**Pressure and the lattice parameter a of Ti3AlC (Pm-3m)**

Calculations with PBEsol in VASP were used to find at which pressure the lattice parameter a of Ti3AlC (Pm-3m) came to 4.1255 Å, within 0.0020 Å. The calculations could be set up only at the following settings: 0, 2, 4 and 6 GPa.

At 0 GPa, the first result was 4.1412 Å. At this point the result was too high. It is known that pressure usually shortens the lattice parameters, so the search moved to 4 GPa. This gave 4.1090 Å. A straight line through the last two runs reached the target at about 2.0 GPa. The nearest available setting was 2 GPa, which gave 4.1247 Å. With 4.1247 Å at 2 GPa, the target was met and the search stopped after three runs.

All runs described above are listed below in the order in which they were carried out.

| pressure (GPa) | a (Å) |
|---|---|
| 0 | 4.1412 |
| 4 | 4.1090 |
| 2 | 4.1247 |